### Finding a prescribed band gap within crystals of four elements

Among 13 crystals of four elements, we seek one with a band gap of 3.84 eV (within 0.20 eV). Candidates are calculated singly, with HSE06@PBE in GPAW, until one meets this. The calculations use structures that had previously been relaxed with PBE. As a guide, the table below shows the mean atomic mass of each candidate, known beforehand.

```
candidate     structure  mean atomic mass (u)
Al3GaIn2P6           Cm                    47
SiGeC2O8             P1                    21
SiGe4SnN8            P1                    39
Rb2SnPbI6        P4/mmm                   126
Sr2ZrSnO6          Amm2                    48
CaHfAl2O6          Imm2                    37
Sr3Zr2HfO9        P-3m1                    51
AlGa3In2N6           Cm                    46
Bi4AsBrO4          C2/m                   105
Al2Ga2SiO8         C2/m                    27
Cs2Sn4Br5Cl5         Cm                    82
K2Si2Sn2O7        P-3m1                    37
Al6Sb2As3P           Cm                    55
```

Since earlier results for crystals of four elements show the band gap mostly to be smaller when the mean atomic mass is higher, the candidates are chosen with this in mind.

For the first candidate, Bi4AsBrO4, the band gap comes out at 0.64 eV. As the result lies below the target, the next choice is Sr3Zr2HfO9, with a lower mean atomic mass of 51 u. It gives 5.27 eV. The result is above the target. We therefore move to a higher mean atomic mass and take Cs2Sn4Br5Cl5 (82 u), which gives 3.80 eV. This is the crystal that was sought, so the search stops after three runs.